In this example we ask which of 13 crystals with the cubic perovskite structure has a volume per atom of 18.66 Å³, within 2.00 Å³. The volume per atom is calculated for one candidate at a time, using PET-MAD-S 1.6 in UPET.

Before we begin, we collect the known values of mean atomic mass for all candidates in a table.

| candidate | mean atomic mass (u) |
|---|---|
| CsHgF3 | 78.1 |
| KPdF3 | 40.5 |
| KMgH3 | 13.3 |
| LaYO3 | 55.2 |
| RbPbI3 | 134.7 |
| NaCaBr3 | 60.6 |
| CsPbI3 | 144.2 |
| NaHgCl3 | 66.0 |
| CsMgF3 | 42.8 |
| TiBiO3 | 61.0 |
| SrSnO3 | 50.9 |
| CsCaBr3 | 82.5 |
| RbHgH3 | 57.8 |

Among crystals with the cubic perovskite structure, a higher mean atomic mass has mostly gone together with a larger volume per atom in earlier results. This helps us decide which candidate to try next.

We begin with KPdF3. Its volume per atom comes out as 15.27 Å³. Since the value is too low, the next candidate should have a higher mean atomic mass. We take SrSnO3 (50.9 u) and find 13.40 Å³. Against our expectation, SrSnO3 takes us further from the target. Evidently the mean atomic mass does not determine the result on its own. We are below the target, so we look for a higher mean atomic mass. The choice falls on TiBiO3, with 61.0 u, which gives 12.07 Å³. The result for TiBiO3 has moved away from the target, contrary to the rule of thumb. This shows that the mean atomic mass is not the only factor that matters. We are below the target, so we look for a higher mean atomic mass. The choice falls on CsHgF3, with 78.1 u, which gives 19.29 Å³. This crystal therefore meets the target of 18.66 Å³, and the search is complete. It took four runs.